How to pick, from crystals of space group C2 that contain germanium, a crystal with a chosen Young's modulus

Here we search 9 crystals of space group C2 that contain germanium for one with a Young's modulus of 311.5 GPa, with a tolerance of 10.0 GPa. Each step is a PET-MAD-S 1.6+D3(BJ) calculation in UPET for a single candidate. Here is the volume per atom for each candidate, as found in earlier calculations.

| candidate | volume per atom (Å³) |
|---|---|
| Cd2Cu3AgGe2Te8 | 29.0 |
| Hf3Ge3N8 | 12.3 |
| W2MoSi3Ge3 | 13.9 |
| Si3Ge3N8 | 10.3 |
| Cd2CuAg3Ge2Te8 | 30.8 |
| HfSi2Ge3N8 | 11.0 |
| W2MoSiGe5 | 14.4 |
| W2MoSi4Ge2 | 13.6 |
| Zn4Ge2SnPbAs8 | 23.8 |

Among crystals of space group C2 that contain germanium, earlier results show that the Young's modulus is mostly lower when the volume per atom is larger. This guides our choice of candidate. Starting with Cd2CuAg3Ge2Te8, we get a Young's modulus of 38.5 GPa. We are below the target, so we go to W2MoSiGe5, whose volume per atom of 14.4 Å³ is smaller. This gives 315.7 GPa. We are now close enough to the target of 311.5 GPa, and this crystal is the one we wanted.